Among 11 films that contain gallium, one with an ionisation energy of 5.601 eV, within 0.030 eV, is wanted. The calculations are done with PBEsol in the unnamed plane-wave code, candidate by candidate. The mean nearest-neighbour distance of each candidate is known from earlier calculations and is listed below.

```
candidate          crystal structure    film  mean nearest-neighbour distance (Å)
GaInP2(11-20)                   P3m1   8.0 Å                               2.3778
GaN(10-10)                  wurtzite   8.3 Å                               1.8739
GaInAs2(11-20)                  P3m1   4.1 Å                               2.4667
GaBiTeO6(11-20)                 P312   5.2 Å                               1.9011
Al2Ga3SbP4(11-20)                R3m   5.9 Å                               2.3713
SrAlGaSe4(101)                P4/nbm  12.0 Å                               2.4657
Ga3In2As5(11-20)                 R3m   6.2 Å                               2.4799
GaCuSe2(110)                   I-42d   5.9 Å                               2.3574
AlGa3P2N2(010)                    Cm   5.3 Å                               1.9959
Ga2InSb2As(11-20)               P3m1   8.6 Å                               2.5850
Ga2AsN(11-20)                   P3m1   5.4 Å                               2.0924
```

Earlier results for films that contain gallium show that those with a larger mean nearest-neighbour distance mostly have a lower ionisation energy. We use this to guide the choice of the next candidate.

A first calculation for SrAlGaSe4(101) gives 5.760 eV.

Since the result is above the target, we look for a larger mean nearest-neighbour distance. Ga3In2As5(11-20), at 2.4799 Å, gives 4.989 eV.

The value lies below the target. We therefore choose a crystal with a smaller mean nearest-neighbour distance, namely GaInAs2(11-20) (2.4667 Å), which gives 5.443 eV.

After three runs, the search ends without a match. From the results so far and the rule that guided the search, the crystal we are looking for should have a mean nearest-neighbour distance between 2.4657 Å and 2.4667 Å. However, none of the untried candidates falls in that range. The closest result was that of GaInAs2(11-20), at 5.443 eV.